# Tuning the volume per atom of Ti5TaAl2C4 (P3m1) by biaxial strain in the (0001) plane

For Ti5TaAl2C4 (P3m1), the question is which biaxial strain in the (0001) plane gives a volume per atom of 12.98 Å³, with a tolerance of 0.03 Å³. The runs use PBEsol in VASP. Calculations are available only at -1.2, 0, +1.2 and +2.4 %.

The search begins at 0 %, which gives 12.53 Å³.

So far the value is too low. It is known that stretching a crystal usually gives it more volume, and this points to +2.4 % as the next setting. The calculation there gives 12.97 Å³.

The result is within the tolerance, and with that the search is complete after two runs.